Using r2SCAN in VASP, I searched for the share of Hf replaced by Nb that gives Hf2TeSe2S (sheet) a density of states near the Fermi level of 0.08 states/eV per atom, within 0.01 states/eV per atom. Runs were possible only at 0, 8.33, 12.5 and 25 %, so the answer is limited to these settings.

The run at 12.5 % comes first and gives 0.30 states/eV per atom. The value is too high. With only one run the direction is unknown, so I try 8.33 % next, which gives 0.25 states/eV per atom. The direction was right, the step too small. At 0 %, further on, I get 0.08 states/eV per atom. With this, the search is done. The result is within the tolerance, and it took three runs.